### Search for the biaxial strain in the (0001) plane that gives TiZnBi2 (P3m1) the wanted density

The aim is to find the biaxial strain in the (0001) plane at which TiZnBi2 (P3m1) has a density of 6.85 g/cm³ (within 0.01 g/cm³), using PBE calculations carried out with CP2K 2026.2. Runs are restricted to -1.2, 0, +1.2 and +2.4 %.

At 0 %, the initial value is 6.94 g/cm³. Given that stretching a crystal usually lowers its density, and that the value so far is too high, the next setting is +1.2 %. It gives 6.89 g/cm³. From a straight line through the two most recent results, the target should be met at roughly +2.2 %. At +2.4 %, the nearest available setting, the result is 6.85 g/cm³. This lies within the tolerance, so the search ends here.